## Identifying a crystal with a specified net spin moment per atom among crystals that contain manganese

This section searches 9 crystals that contain manganese for a net spin moment per atom of 1.203 μB, with a tolerance of 0.020 μB. The net spin moment per atom of each candidate is computed in turn with CP2K 2026.2 at the PBE level. Structural relaxation had been carried out beforehand with PBEsol.

The following table gives the density of states near the Fermi level of every candidate. These values come from earlier calculations.

| candidate | structure | DOS within 0.2 eV of the Fermi level (states/eV per atom) |
|---|---|---|
| BaMn2Sb2 | I4/mmm | 0.8 |
| Mn3GaCo3Ge | P4mm | 0.8 |
| Mn2CuAgAs2 | P-4m2 | 0.6 |
| MnGa2GeO6 | P-6m2 | 0.1 |
| MnFeNi6 | P4/mmm | 0.6 |
| MnNi3 | Cu3Au type | 0.9 |
| Mn2ZnAl | P4/mmm | 0.7 |
| MnNiP | P-62m | 0.6 |
| MnGa2Ru | P4/mmm | 0.5 |

The choice was guided by earlier results for crystals that contain manganese, in which a higher density of states near the Fermi level mostly comes with a larger net spin moment per atom. The first calculation is for MnNiP and gives 0.782 μB. Because the result is too low, MnNi3 is calculated next, as its density of states near the Fermi level of 0.9 states/eV per atom is higher. It gives 1.209 μB. The result matches the target of 1.203 μB, so this is the crystal sought. The search took two runs.